The aim is to identify which of 11 films that contain iron has a net spin moment per atom of 2.159 μB, within 0.060 μB. The net spin moment per atom is calculated for one candidate at a time, using WC in GPAW. All calculations were performed on structures that had been relaxed beforehand with PBEsol.

For all candidates, the density of states near the Fermi level has already been calculated. The values are collected below.

| candidate | crystal structure | film | DOS within 0.2 eV of the Fermi level (states/eV per atom) |
|---|---|---|---|
| FeNi(110) | – | 9 Å, Fe at the surface | 0.86 |
| FeB(001) | Pnma | 7.9 Å | 0.68 |
| FeCoB(010) | Ima2 | 5.0 Å | 0.90 |
| MnFeSeS(11-20) | R3m | 5.2 Å | 0.76 |
| Fe2Si(001) | I4/mmm | 17.6 Å | 0.90 |
| Fe2O3(0001) | R-3c | 6.6 Å | 0.81 |
| MnFe5(100) | C2/m | 3.4 Å | 1.41 |
| FeCo2Ru(110) | – | 8 Å, Ru at the surface | 1.04 |
| MnFeCo2(110) | – | 8 Å, Mn at the surface | 0.81 |
| Fe2As(100) | P4/nmm | 8.9 Å | 0.94 |
| Fe3Pt(111) | Cu3Au type | 6.4 Å | 1.28 |

The selection of candidates is guided by earlier results for films that contain iron, in which a higher density of states near the Fermi level mostly goes with a larger net spin moment per atom.

FeB(001) is taken as the first candidate. The calculated net spin moment per atom is 0.792 μB. The value lies below the target. The search therefore moves to Fe3Pt(111), whose density of states near the Fermi level of 1.28 states/eV per atom is higher, and obtains 2.175 μB. With this result the search is complete after two runs. The crystal matches 2.159 μB within the tolerance.